### Setting the volume per atom of Zn3Al2Ge3N8 (Cmm2) by varying the biaxial strain in the (001) plane

Our question concerns Zn3Al2Ge3N8 (Cmm2): which biaxial strain in the (001) plane yields a volume per atom of 11.352 Å³ within 0.008 Å³? We proceed by running PBEsol calculations in VASP. Calculations are available only at 0, +0.75, +1.5 and +2.25 %, so the answer has to be one of these settings.

We begin at 0 % and obtain 11.294 Å³. The value so far is too low. Since stretching a crystal usually gives it more volume, the next setting to try is +0.75 %, which gives 11.350 Å³. This is within the tolerance, so the search ends here.